### Which of the crystals that contain lithium has the wanted effective hole mass

Among 8 crystals that contain lithium, one with an effective hole mass of 0.9 mₑ is wanted. Results within 0.1 mₑ count as a match. The effective hole mass comes from RPBE calculations in SIESTA, done for one candidate after another. Before these calculations, all structures were relaxed with PBE.

We begin with known values. The following table gives the band gap of each candidate from earlier calculations.

```
candidate,band gap (eV)
Na3Li2Ag3Se4 (Cm),0.5
Li4SnS3O (Cmc2_1),1.8
NaLiNb2O6 (R3),3.2
Li2TiWO6 (R3),2.9
Li4TiS3O (Cmc2_1),1.8
Li4ZrS3O (Cmc2_1),2.6
LiTa2AgO6 (Cmmm),1.7
NaLiTaNbO6 (R3),3.2
```

We use a trend to guide the search. For crystals that contain lithium, earlier results link a larger band gap to a larger effective hole mass in most cases.

The search begins with Li4TiS3O. Its effective hole mass is 1.1 mₑ.

This is too high. The next choice is LiTa2AgO6, which has a smaller band gap of 1.7 eV. Its result is 0.9 mₑ.

The target of 0.9 mₑ is met within the tolerance. The search over crystals took two runs.